Question: at which volume per atom does the pressure of PbS (rock salt) reach -0.8 GPa, within 0.4 GPa? I answer it with HSE06 calculations in the unnamed plane-wave code. The settings available to me are 24.521, 26.214, 26.607, 26.657, 27.13 and 28.963 Å³, and no others.

First run at 26.607 Å³: 0.0 GPa. The last result is too high, and a smaller volume means a higher pressure. I therefore chose 26.657 Å³ as the next setting. Result: -0.1 GPa. Taking the last two points as a straight line puts the target at roughly 27.007 Å³, so I go to 27.13 Å³, the nearest setting. It gives -1.0 GPa. Close enough to -0.8 GPa. I stop the search after three runs.

Table of all runs so far, in the order made:

| volume per atom (Å³) | pressure (GPa) |
|---|---|
| 26.607 | 0.0 |
| 26.657 | -0.1 |
| 27.13 | -1.0 |